It is asked which of 12 crystals of space group P-6m2 has a maximum zone-centre phonon frequency without LO shift of 403.89 cm⁻¹, within 20.00 cm⁻¹. The maximum zone-centre phonon frequency without LO shift is calculated with MACE-MPA-0 in MACE 0.3.16 for one candidate at a time.

The table below lists the known mean atomic mass of each candidate.

```
candidate   mean atomic mass (u)
CoNiRu2                       80
Ru7Si4                        75
Cu3Pd3Sn2                     93
NiPd2RuGe2                    86
Fe3W3Sn2                     120
Sc2ZrS2N2                     39
In2CuGeO6                     46
NbCo6Mo                       68
InAlN2                        42
CaMg4Ta                       53
LaNi4Au                       95
NdFeAuSi3                     80
```

The selection makes use of the observation, from earlier results for crystals of space group P-6m2, that a higher mean atomic mass is mostly accompanied by a lower maximum zone-centre phonon frequency without LO shift.

A value of 626.83 cm⁻¹ results for InAlN2, the first candidate. To lower the result, a crystal with a higher mean atomic mass is required, and Ru7Si4, with 75 u, is selected. It gives 409.03 cm⁻¹. This crystal meets the target of 403.89 cm⁻¹ within the tolerance and is thus the one that was sought. The search required two runs.